For Y2Te2O (P-6m2), which strain along [0001] under uniaxial stress gives a band gap of 0.67 eV within 0.01 eV? Calculations with PBE in FLEUR decide. The crystal structures were relaxed beforehand with r2SCAN. Given: calculations can be carried out at -2, -1, 0, +1 and +2 % and at no intermediate or further setting.

Starting at 0 %: 0.58 eV. The value is too low. One run does not give the direction, so a second run follows at -2 %: 0.69 eV. The target lies between the results at -2 % and 0 %, so -1 %, between them, is next. It gives 0.63 eV. The target 0.67 eV falls between the results for -2 % and -1 %, which are adjacent settings. Both miss the tolerance. Closest: -2 %, at 0.69 eV. A straight line between the two results crosses the target near -1.7 %.